## Finding the biaxial strain in the (001) plane that sets the density of TiSiO4 (Pnc2)

We look for the biaxial strain in the (001) plane at which TiSiO4 (Pnc2) has a density of 4.355 g/cm³. A deviation of up to 0.007 g/cm³ is accepted. Each run is a SevenNet-l3i5 calculation with SevenNet. The list of possible settings is fixed: -3, -2, -1 and 0 %. Runs at other settings are not possible.

We start at 0 %. The result is 4.259 g/cm³. The last result is too low. The relevant physics is that stretching a crystal usually lowers its density. −1 % lies on the side this suggests. Its result is 4.309 g/cm³. The last two runs suggest, by a straight line, a setting of about −1.9 %. The closest we can use is −2 %. It gives 4.357 g/cm³. This value is close enough to the target of 4.355 g/cm³. The search took three runs.